We look for an effective hole mass of 1.59 mₑ, within 0.10 mₑ, among 11 crystals of space group P6_3/mmc. The candidates are calculated one after the other with r2SCAN+rVV10, run in the unnamed code.

We start from values found in earlier calculations. The following table gives the band gap for each candidate.

| candidate | band gap (eV) |
|---|---|
| Rb3Mo2Cl9 | 1.4 |
| MoSe2 | 1.0 |
| InSe | 0.8 |
| Zn2AlInO5 | 2.1 |
| WS2 | 1.1 |
| LuAuO2 | 2.7 |
| MoS2 | 1.0 |
| MoTe2 | 0.9 |
| InTe | 0.7 |
| Rb3W2Cl9 | 1.3 |
| Rb3Cr2Cl9 | 2.4 |

For crystals of space group P6_3/mmc, earlier results suggest a pattern. Where the band gap is larger, the effective hole mass is mostly larger as well. We let this guide the search.

First in line is Rb3Cr2Cl9. The calculated effective hole mass is 4.64 mₑ. We are above the target, so the next crystal should have a smaller band gap. InSe fits, with 0.8 eV, and gives 0.22 mₑ. From the last two points, a straight line gives a band gap of about 1.3 eV for the target. We pick Rb3W2Cl9, whose band gap of 1.3 eV is nearest, and obtain 1.60 mₑ. That value is near enough to the target, and we stop here with this crystal.